Calculations with LDA in CP2K are used to find the share of Te replaced by S at which the volume per atom of GeSnSb4Te8 (Cm) matches 27.007 Å³, with a tolerance of 0.300 Å³. Runs were possible at 0, 37.5, 50 and 75 % only, and the discussion below is confined to these settings.

The search begins at 0 %, where the result is 30.566 Å³. An extreme setting was chosen for the first run, and the result exceeds the target. Consequently the search is confined to one side of the range. The next run, at 50 %, returns 26.867 Å³. This lies within the tolerance, and the search therefore ends after two runs. An interpolation between the runs places the exact value of 27.007 Å³ at approximately 48.1 %.